The question here is at which pressure the minimum optical phonon frequency of K3NaS2O8 (P-3m1) reaches 69 cm⁻¹, within 1 cm⁻¹. I answered it with PBEsol calculations in VASP. Keep in mind that we can run it at 0, 2.5, 5, 7.5 and 10 GPa, and at no other setting.

I started at 10 GPa, which gave 72 cm⁻¹. Next comes 7.5 GPa, with a result of 69 cm⁻¹. The reason for this choice is that the first run, at an end of the available settings, gave a value that was too high, which leaves only one side open. That meets the target within the tolerance, so there was no need to go further. In all, the search used two runs.